One at a time, candidates from 14 crystals of space group I4/mcm are calculated with PBE in CP2K until one shows a minimum direct gap of 2.23 eV, within 0.10 eV.

The mean atomic mass of each candidate is already known and is listed below.

| candidate | mean atomic mass (u) |
|---|---|
| MgPbSe2 | 97.4 |
| BaZrO3 | 55.3 |
| PbZrO3 | 69.3 |
| LaScO3 | 46.4 |
| KHF2 | 19.5 |
| ScBiO3 | 60.4 |
| HgPbS2 | 118.0 |
| LaLuO3 | 72.4 |
| LiInSe2 | 69.9 |
| LaAlO3 | 42.8 |
| NaInTe2 | 98.3 |
| ScAlO3 | 24.0 |
| InS | 73.4 |
| KBa4Bi3O | 136.8 |

Earlier results for crystals of space group I4/mcm show that those with a higher mean atomic mass mostly have a smaller minimum direct gap. This relation guides the choice among the candidates.

First, HgPbS2 is calculated. Its minimum direct gap comes out as 0.18 eV. The result is too low. The next candidate therefore has a lower mean atomic mass: InS, at 73.4 u, which gives 0.27 eV. Since the value is too low, LaAlO3 is chosen next for its lower mean atomic mass of 42.8 u. It yields 3.51 eV. By a linear estimate, a mean atomic mass of about 54.9 u should meet the target. Among the remaining crystals, BaZrO3 lies nearest with 55.3 u. Its result is 3.20 eV. This is too high, so a crystal with a higher mean atomic mass comes next: LaLuO3, with a mean atomic mass of 72.4 u. It gives 2.26 eV. The value matches 2.23 eV within the tolerance, so this is the crystal sought.